### Matching a required uniaxial stress of Sc2In2P3F3 (C2) through the strain along [010] under uniaxial stress

I wanted to know at which strain along [010] under uniaxial stress the uniaxial stress of Sc2In2P3F3 (C2) would come to -1.128 GPa, within 0.100 GPa. This was worked out with PET-MAD-S 1.6 calculations in UPET 0.3.1. We were able to run the calculations at -3, -1.5, +1.5 and +3 % and at no other settings.

At +1.5 %, the first calculation gave 0.612 GPa. At this point the value was too high. From physics, more stretching needs more tensile stress. Following this, -1.5 % was run next and gave -0.654 GPa. The last two runs, joined by a straight line, pointed to about -2.6 %. Since the nearest available setting was -3 %, the run was made there. It gave -1.165 GPa. This was within the tolerance of the target, so the search ended.